The question is which of these 10 crystals that contain strontium has a band gap of 2.961 eV, within 0.040 eV. The band gap is calculated with PBE+U in Quantum ESPRESSO 7.5, one candidate at a time. These runs start from structures that had already been relaxed with PBE.

Every candidate has a known mean atomic mass, shown in the following table.

```
candidate           mean atomic mass (u)
BaSrZr2O6 (Pmm2)                   50.34
Sr2HfTiO6 (I4/m)                   49.76
SrCaTi2O6 (P4/mmm)                 31.94
Sr2CaHf2O7 (I4mm)                  57.02
Ba2SrTi3O9 (P3m1)                  43.32
SrTi2PbO6 (I-42m)                  48.65
Sr2TiSnO6 (I4/m)                   43.78
SrTi2PbO6 (P4/mmm)                 48.65
BaSrTi2O6 (P4/mmm)                 41.67
SrCu2O2 (I4_1/amd)                 49.34
```

For crystals that contain strontium, earlier results link a higher mean atomic mass to a larger band gap in most cases. This is used to pick the next candidate.

1. Starting with BaSrTi2O6, the calculated band gap is 2.080 eV.
2. The last result lies below the target. Going to a higher mean atomic mass, the choice is BaSrZr2O6 with 50.34 u, giving 3.242 eV.
3. Too high. The next candidate is SrTi2PbO6 (I-42m), whose mean atomic mass is lower at 48.65 u, and it gives 2.325 eV.
4. From the last two results, the linear estimate is a mean atomic mass of about 49.82 u. Among those left, Sr2HfTiO6 is nearest with 49.76 u. It gives 2.967 eV.

This is close enough to 2.961 eV, and the search ends here after four runs.